Finding the strain along [0001] under uniaxial stress at which ScInN2 (P-6m2) reaches a target volume per atom

At which strain along [0001] under uniaxial stress does the volume per atom of ScInN2 (P-6m2) reach 14.193 Å³, within 0.010 Å³? We answer this with PBEsol calculations in VASP. The choice is limited to 0, +1.2, +2.4 and +3.6 %. A run at a setting in between is not possible.

We start at +2.4 %. The result is 14.103 Å³. So far the result is too low. Because stretching a crystal usually gives it more volume, the next setting is +3.6 %. It gives 14.192 Å³. This is close enough to 14.193 Å³. The search ends after two runs.